Calculations with WC in GPAW were used to find at which pressure the volume per atom of LiF (rock salt) came to 7.96 Å³, within 0.05 Å³. At no setting other than 0, 3, 6 and 12 GPa was a run possible.

The run at 0 GPa came first and gave 8.25 Å³. It was known that pressure lowers the volume per atom. As the value was too high, 3 GPa was chosen next, and it gave 7.95 Å³. The result lay within the tolerance around the target of 7.96 Å³, so no further run was made. By interpolation between the runs, a result of exactly 7.96 Å³ would correspond to about 2.90 GPa.